A sequence of runs with PBE in VASP is carried out to identify the pressure at which the lattice parameter b of Ti3VW2N6 (Amm2) equals 2.8718 Å within 0.0009 Å. The settings considered here are restricted to 0, 2, 4 and 6 GPa.

The search is begun at 0 GPa, where 2.8845 Å is found. It is known that pressure usually shortens the lattice parameters. With the current value too high, the calculation was therefore repeated at 2 GPa, which yielded 2.8783 Å. A linear estimate from the last two runs places the target near 4.1 GPa. The closest setting available is 4 GPa, and it yields 2.8723 Å. This lies within the tolerance, and the search was concluded after three runs.